Target for this search: a formation energy of -1.32 eV/atom, within 0.05 eV/atom, among 12 crystals that contain arsenic. The candidates are calculated one by one with SevenNet-l3i5 in SevenNet 0.13.0.

From previous calculations, the following values of the volume per atom are known for the candidates.

| candidate | volume per atom (Å³) |
|---|---|
| Al3As2P (P3m1) | 22.476 |
| BiAsO4 (I4_1/a) | 13.107 |
| AlGa4InAs6 (P3m1) | 24.758 |
| CdGeAs2 (Aem2) | 26.523 |
| CaFe2As2 (I4/mmm) | 16.705 |
| Mn2Cu2AsP (P4mm) | 13.017 |
| KAs4IO6 (P6/mmm) | 20.020 |
| B3AsO6 (C2) | 11.341 |
| Ga6As5P (P3m1) | 23.225 |
| AlGaIn2As4 (Cm) | 26.596 |
| Au2AsPO8 (C2) | 15.884 |
| Ga3SbAs2 (P3m1) | 25.607 |

For crystals that contain arsenic, previous results indicate that the formation energy is mostly higher when the volume per atom is larger. This is used to order the candidates. The first calculation, for Ga6As5P, yielded -0.36 eV/atom. Too high. Following the rule of thumb, BiAsO4 was chosen next for its smaller volume per atom of 13.107 Å³, and it gave -1.30 eV/atom. The result matches the target of -1.32 eV/atom, so this is the crystal that was looked for. The search took two runs.